Which biaxial strain in the (0001) plane brings the band gap of MgZnSeS (P3m1) to 2.58 eV? We accept anything within 0.01 eV. To find out, we run HSE06@PBE in GPAW. The structures were relaxed beforehand. That was done with PBE. There are runs at 0, +1, +2 and +3 %. Those are the only settings we can use.

At 0 %, the first run gives 2.60 eV. With the extreme setting yielding an excessive value in the first run, the remaining candidates all lie on a single side. The subsequent calculation at +2 % returns 2.54 eV.

From a straight line through the last two runs, the target sits at roughly +0.7 %. Running at +1 %, the closest option, gives 2.57 eV. That result falls inside the tolerance. The search ends here, with three runs in total.